Adjusting the biaxial strain in the (100) plane to obtain a given density in GeS (Pnma)

At which biaxial strain in the (100) plane does the density of GeS (Pnma) come to 4.14 g/cm³, within 0.01 g/cm³? I answered this with calculations using rev-vdW-DF2 in VASP 6.6.1. Only 0, +1, +2 and +3 % can be used as settings.

I started at 0 %, which gives 4.18 g/cm³. The value so far is too high. Since stretching a crystal usually lowers its density, I moved to +1 %, which gave 4.11 g/cm³. I could not find a setting within the tolerance. The target of 4.14 g/cm³ falls between the results for the adjacent settings 0 % and +1 %. The nearest result is that of +1 %, 4.11 g/cm³. Linear interpolation between the two gives an estimate of about +0.6 % for the target.